Using G0W0@LDA in ABINIT, we determined the biaxial strain in the (001) plane required for the minimum direct gap of PbTiO3 (P4mm) to equal 3.35 eV within 0.03 eV. Structural relaxation had been performed separately, using PBEsol, before the properties were calculated. Runs are available at 0, +0.8, +1.6 and +2.4 % and at no other settings.

At 0 %, the initial run gave a value of 3.75 eV. An extreme setting was used for the first run, and its value exceeded the target. The remaining candidates therefore all lay to one side of it. Moving to +1.6 % gave 3.36 eV. With this value inside the tolerance, the search was concluded.